Which strain along [100] under uniaxial stress brings the volume per atom of AlGaIn4P6 (Pm) to 24.34 Å³, within 0.03 Å³, was established by successive PBE calculations with VASP. Calculations are available only at -3, -1.5, 0, +1.5 and +3 %, so the search is confined to these settings.

The value obtained at 0 %, the starting point, is 24.44 Å³. Because stretching a crystal usually gives it more volume, a result that is too high points to the side of the range where -1.5 % lies, and the run at that setting gave 24.27 Å³. No available setting meets the target of 24.34 Å³ within the tolerance. It falls between the results of the adjacent settings -1.5 % and 0 %, of which -1.5 % comes closest with 24.27 Å³. Linear interpolation between them places the target at roughly -0.9 %.